I looked for a crystal among 11 crystals with the antifluorite structure whose bulk modulus is 96.28 GPa, allowing 8.00 GPa either way, using LDA in SIESTA 5.4.2 on one candidate at a time.

I list the formation energy of each candidate here, as known from earlier calculations.

| candidate | formation energy (eV/atom) |
|---|---|
| In2Pd | -0.391 |
| Ru2P | -0.321 |
| Al2Ir | -0.690 |
| Pd2Si | -0.640 |
| In2Cd | 0.063 |
| Zn2Si | 0.204 |
| Ir2P | -0.417 |
| Ga2Pd | -0.413 |
| In2Au | -0.228 |
| Al2Co | -0.328 |
| Al2Ru | -0.302 |

For crystals with the antifluorite structure, earlier results suggest that the bulk modulus is mostly lower when the formation energy is higher. I pick the next candidate with this in mind.

My first calculation is for Al2Ir. The result is 152.10 GPa.

The result is too high. Next is Ir2P, whose formation energy is higher at -0.417 eV/atom, and it gives 326.55 GPa.

Against the rule of thumb, Ir2P takes the value further from the target. So the formation energy is not the only factor, and the search continues. To bring the value down I go to a higher formation energy: Zn2Si at 0.204 eV/atom gives 94.23 GPa.

I stopped here, since this crystal fits the target of 96.28 GPa.